Using PBE+D3(BJ) in VASP, the substitution energy is calculated candidate by candidate until one of the 11 chlorine-doped crystals comes within 0.1 eV of 1.0 eV. From earlier calculations, the candidates have the following values of the distance to the site's neighbours.

| candidate | crystal structure | defect | mean distance to neighbours (Å) |
|---|---|---|---|
| Hf2Te2SeS | P3m1 | Cl-doped, cell of 24 atoms | 2.70 |
| Sb2Te2S | R3m | Cl-doped, cell of 35 atoms | 2.98 |
| ZrHf3Se8 | P-3m1 | Cl-doped, cell of 36 atoms | 2.69 |
| WMo3Se5S3 | P3m1 | Cl-doped, cell of 36 atoms | 2.51 |
| TaPtSeS3 | P3m1 | Cl-doped, cell of 24 atoms | 2.52 |
| WSe2 | P6_3/mmc | Cl-doped, cell of 24 atoms | 2.50 |
| Sb4Te5S | P1 | Cl-doped, cell of 30 atoms | 2.93 |
| TaMoSe2S2 | P-6m2 | Cl-doped, −3% biaxial strain in the (0001) plane, cell of 24 atoms | 2.48 |
| Pt2TeS3 | P3m1 | Cl-doped, cell of 24 atoms | 2.61 |
| Al8Se7S | P3m1 | Cl-doped, cell of 64 atoms | 2.59 |
| Hf3SeS5 | P3m1 | Cl-doped, cell of 36 atoms | 2.64 |

Among chlorine-doped crystals, a larger distance to the site's neighbours has mostly gone with a lower substitution energy in earlier results, and the search uses this as a guide.

1. The search begins with Cl-doped Al8Se7S, which gives 0.5 eV.
2. That is too low, so a crystal with a smaller distance to the site's neighbours comes next: Cl-doped TaMoSe2S2, with 2.48 Å. It gives 0.9 eV.

With this result, the search has found its crystal.